# Which of the crystals that contain nitrogen has the wanted band gap

A band gap of 0.71 eV, within 0.10 eV, is sought among 13 crystals that contain nitrogen. The band gap of each candidate is obtained separately from a PBEsol+D3(BJ) calculation in SIESTA 5.4.2. The crystal structures used here had been relaxed beforehand with r2SCAN. The candidates are listed below together with their known mean atomic mass.

```
candidate    structure  mean atomic mass (u)
AlN        zinc blende                    20
Si2SnN4         P2_1/m                    33
In3As2N         Cmc2_1                    85
GaN        zinc blende                    42
AlIn2P2N          P3m1                    55
AlIn3N4             Pm                    53
Al3B5N8             Cm                    15
Si3As3N         P6_3/m                    46
SnH5CI3N2         Amm2                    45
InAlN2            P3m1                    42
MgGa2SiN4        I-42m                    31
InAlN2           P-6m2                    42
InN           wurtzite                    64
```

Earlier results for crystals that contain nitrogen show that those with a higher mean atomic mass mostly have a smaller band gap, and this guides the choice of candidates.

The calculation for AlIn3N4, the first candidate, yields a band gap of 0.46 eV. That is too low, so a crystal with a lower mean atomic mass is chosen next: Si3As3N, whose mean atomic mass is 46 u. It gives 0.17 eV. The rule of thumb fails for Si3As3N, whose result lies further from the target than before. Evidently the mean atomic mass is not the only factor, and the search proceeds. To bring the result up, a crystal with a lower mean atomic mass is needed, and GaN, with a mean atomic mass of 42 u, gives 1.81 eV. To bring the result down, a crystal with a higher mean atomic mass is needed, and SnH5CI3N2, with a mean atomic mass of 45 u, gives 0.73 eV. With this the result falls inside the tolerance, which identifies the crystal that was looked for.